# The strain along [010] under uniaxial stress that gives Cr3Se4 (C2/m) a chosen uniaxial stress

The target is a uniaxial stress of 1.0 GPa for Cr3Se4 (C2/m), with a tolerance of 0.2 GPa. The setting varied is the strain along [010] under uniaxial stress. Each run uses MACE-MPA-0 in MACE 0.3.16. Only the settings -2, -1, +1 and +2 % were available for the runs.

The starting point is −1 %. It gives −0.9 GPa. The result so far is too low. It is known that more stretching needs more tensile stress. The next run therefore uses +1 %. It gives 0.9 GPa. The result is within the tolerance. No further runs are needed.